This search looks for the pressure that brings the volume per atom of Nb (bcc) to 17.55 Å³ within 0.05 Å³. All runs use PBEsol in Quantum ESPRESSO. The available settings were limited to 0, 3, 6, 9 and 12 GPa.

At 12 GPa, the first run yields 16.57 Å³. So far the result is too low, and because pressure lowers the volume per atom, the search moves to 9 GPa. There the calculation gives 16.79 Å³. Drawing a straight line through the last two results puts the target at about -1.4 GPa. Of the available settings, 0 GPa is nearest, and it gives 17.56 Å³. Here the target of 17.55 Å³ is met within the tolerance, after three runs in total.